**Ba3FeN3 (P6_3/m): biaxial strain in the (0001) plane required for a target volume per atom**

At which biaxial strain in the (0001) plane does the volume per atom of Ba3FeN3 (P6_3/m) come to 22.747 Å³, within 0.070 Å³? This is determined with MACE-MPA-0 in MACE 0.3.16. The accessible settings are limited to -4.5, -3, -1.5 and 0 %.

The calculation at 0 % comes first and gives 23.153 Å³. The result is too high. It is known that stretching a crystal usually gives it more volume, which points to -3 %. The run at -3 % gives 22.251 Å³. A straight line through the last two runs reaches the target at about -1.4 %. The nearest available setting, -1.5 %, gives 22.710 Å³. This is within tolerance of the target, and the search ends.